The search covers 9 films that contain oxygen and stops at one whose ionisation energy is 8.9 eV, within 0.1 eV. Calculations use HSE06 in the unnamed plane-wave code, one candidate per run. For each candidate, the mean nearest-neighbour distance is already known from earlier calculations:

| candidate | crystal structure | film | mean nearest-neighbour distance (Å) |
|---|---|---|---|
| ScVO4(001) | I4_1/a | 7.9 Å | 1.773 |
| Y2ZnNiO6(11-20) | R-3 | 8.1 Å | 1.930 |
| La2MgHfO6(11-20) | R-3 | 11.4 Å | 2.091 |
| TiO2(110) | Pbcn | 10.5 Å | 1.839 |
| CdSnO3(11-20) | R3c | 8.3 Å | 2.045 |
| Mn2As2O7(110) | C2/m | 15.7 Å | 1.756 |
| GaBiTeO6(11-20) | P312 | 10.4 Å | 1.926 |
| TeO2(100) | P2_12_12_1 | 4.3 Å | 1.877 |
| Sr2SnO4(110) | Cmce | 5.2 Å | 2.112 |

Earlier results for films that contain oxygen show that those with a larger mean nearest-neighbour distance mostly have a lower ionisation energy. The search uses this to choose the next candidate.

1. First calculated is Y2ZnNiO6(11-20). Its ionisation energy comes out as 7.3 eV.
2. The result lies below the target. Next is ScVO4(001), whose mean nearest-neighbour distance of 1.773 Å is smaller, and the calculation gives 8.9 eV.

This crystal meets the target of 8.9 eV, found after two runs.